**Determination of the biaxial strain in the (010) plane that gives ZrO2 (Pca2_1) a specified volume per atom**

The question considered here is the biaxial strain in the (010) plane at which ZrO2 (Pca2_1) attains a volume per atom of 11.087 Å³, with a tolerance of 0.050 Å³. Calculations with HSE06, carried out in VASP, are used to answer it. Calculations are available only at -3, -1.5, 0, +1.5 and +3 %.

Starting at 0 %, the calculation gives 11.302 Å³. So far the result is too high. It is known that stretching a crystal usually gives it more volume. The search therefore moves to −1.5 %, and the result there is 11.079 Å³. The value is thus close enough to the target of 11.087 Å³, and the search concludes. If interpolated between the runs, a value of exactly 11.087 Å³ is obtained at approximately −1.45 %.